Among 11 crystals of three elements, we searched for one with a minimum direct gap of 5.1 eV, within 0.2 eV, calculating the minimum direct gap with LDA in CP2K 2026.2 for one candidate at a time. The geometries were taken from an earlier relaxation with rVV10. Each candidate is listed below together with its known mean atomic mass.

```
candidate,structure,mean atomic mass (u)
B6PN5,R32,13.82
Cd3PbO4,I4mm,76.05
GeBi2Te4,R-3m,143.00
GeSnO4,P-3m1,42.56
H3CF,P2_1/c,6.81
AlB3N4,R3m,14.43
AlB2Sb3,Amm2,68.98
GePbO2,P4/nmm,77.96
NiPS3,C2/m,37.17
CdSn3O4,P4mm,66.57
Ga2Ge2O5,P-3m1,40.52
```

Candidates were chosen according to earlier findings for crystals of three elements, in which a higher mean atomic mass mostly accompanied a smaller minimum direct gap.

For AlB3N4, calculated first, the minimum direct gap came out as 0.4 eV. This result was too low, so a crystal with a lower mean atomic mass was taken next: H3CF, with 6.81 u, gave 7.2 eV. Since the value exceeded the target, the next candidate was chosen with a higher mean atomic mass. The calculation for B6PN5 (13.82 u) yielded 1.8 eV. The search terminated after three runs without identifying the wanted crystal. Its mean atomic mass was constrained by the results and the guiding rule to lie between 6.81 u and 13.82 u, yet the untried candidates all lay outside this range. The result closest to it was 7.2 eV, obtained for H3CF.